# Finding the biaxial strain in the (010) plane that gives Ba2ZnBi2 (Ibam) a set mean nearest-neighbour distance

The task was to find the biaxial strain in the (010) plane that brought the mean nearest-neighbour distance of Ba2ZnBi2 (Ibam) to 3.14 Å, within 0.01 Å. Calculations were done with PBE in GPAW 26.7.0. Runs were possible only at -3, -1.5, 0, +1.5 and +3 %.

A first run at 0 % gave 3.10 Å.

Because stretching a crystal usually moves its atoms apart, and the value so far was too low, we moved to +1.5 %. It gave 3.12 Å.

A straight line through the last two runs reached the target at about +3.0 %. The nearest available setting was +3 %, which gave 3.14 Å.

This met the target of 3.14 Å within the tolerance after three runs in total.